We seek the pressure at which BAs (zinc blende) has a width of the top valence band of 5.61 eV, within 0.02 eV. The calculations use r2SCAN in the unnamed plane-wave code. The available settings are -2, -1, 0, 0.3, 0.7, 1.5, 3, 5, 7.5 and 10 GPa. No others can be used.

The first run is at -1 GPa. It gives 5.37 eV.

The value is too low. With one run, the direction is unclear. We add a run at 0.3 GPa, with result 5.43 eV.

From the last two runs, a straight line gives about 4.20 GPa. We take 5 GPa, the nearest setting. It returns 5.62 eV.

This is within the tolerance. The search ends.